For Pd2Si (P-62m), I need the pressure that brings the volume per atom to 13.91 Å³, within 0.03 Å³. The runs use PBE in Quantum ESPRESSO. I have no settings other than 0, 2.5, 5 and 7.5 GPa to work with.

I begin with 0 GPa and get 14.45 Å³. Current result: too high. Because pressure lowers the volume per atom, the next setting is 5 GPa. It gives 14.07 Å³. The last two points, joined by a straight line, put the target near 7.1 GPa. Closest available: 7.5 GPa. It gives 13.90 Å³. That is within the tolerance, so I stop here.